## Searching films with (010) faces for a set electron affinity

We searched 10 films with (010) faces for an electron affinity of 3.630 eV within 0.070 eV, running r2SCAN in VASP on one candidate at a time.

The table below lists the band gap of each candidate from earlier calculations.

```
candidate        crystal structure             film  band gap (eV)
CuAgS(010)                    Cmcm            6.7 Å          0.773
Cd5Se2S3(010)                   Cm            6.3 Å          2.026
AlInBSb3(010)                   Cm            4.2 Å          1.392
AlGa3As2P2(010)                 Cm            3.9 Å          2.122
ZrO2(010)                   P2_1/c            7.8 Å          2.545
MgCd2C3N6(010)                C2/m            5.2 Å          2.619
K4HfCS6(010)                  Imm2           11.3 Å          2.078
SiGe3(010)                    Imm2  6.5 Å, H-capped          1.116
Al2InSb3(010)                 Imm2           20.0 Å          0.831
TaTlS3(010)                   Pnma            5.2 Å          1.537
```

The choice was guided by earlier results for films with (010) faces: a larger band gap mostly went with a smaller electron affinity. For the first candidate, Cd5Se2S3(010), the electron affinity came out as 3.976 eV. This was too high, so the next candidate had a larger band gap: AlGa3As2P2(010), at 2.122 eV. It gave 3.636 eV. It met the target of 3.630 eV, so no further crystals were examined.